### Screening crystals of two elements for a target density

Among 12 crystals of two elements, we seek one with a density of 8.11 g/cm³ ± 0.30 g/cm³, computing candidates in turn with PBE using VASP. The table gives the known mean atomic mass of every candidate.

\begin{tabular}{lrr}
\hline
candidate & structure & mean atomic mass (u) \\
\hline
AlH4 & I4/mmm & 6 \\
BSe3 & Cu3Au type & 62 \\
Rb2Nb & P6/mmm & 88 \\
WGe5 & P4/mmm & 91 \\
Sc2Ta & I4/mcm & 90 \\
InP & P6\_222 & 73 \\
HfO2 & P4mm & 70 \\
HfB2 & fluorite & 67 \\
Li3C8 & P6/mmm & 11 \\
SiP2 & Pa-3 & 30 \\
Ni3O & Cu3Au type & 48 \\
CsRe3 & P4/mmm & 173 \\
\hline
\end{tabular}

For crystals of two elements, earlier results link a higher mean atomic mass mostly to a higher density. This guides the selection. The calculation begins with HfO2 and yields 10.55 g/cm³. To lower the result, the next candidate has a lower mean atomic mass: Ni3O at 48 u, yielding 7.54 g/cm³. From a straight line through the last two points, the target lies at a mean atomic mass near 52 u. We calculate BSe3 (62 u) and obtain 5.57 g/cm³. The step to BSe3 went the wrong way, showing that the mean atomic mass is not all that counts. We continue. To raise the result, the next candidate has a higher mean atomic mass: HfB2 at 67 u, yielding 8.27 g/cm³. This crystal meets the target of 8.11 g/cm³, ending the search after four runs.